For TaNbC2 (R-3m), the biaxial strain in the (0001) plane is varied until the density comes to 10.72 g/cm³ within 0.04 g/cm³, with each run calculated by r2SCAN+D3(BJ) in the unnamed code. The available settings are -3, -1.5, 0, +1.5 and +3 %, and runs at settings in between are not possible.

The search begins at 0 %, which gives 11.17 g/cm³.

So far the result is too high. It is known that stretching a crystal usually lowers its density. Following this, the search moves to +3 % and obtains 10.74 g/cm³.

Being within the tolerance, this result concludes the search.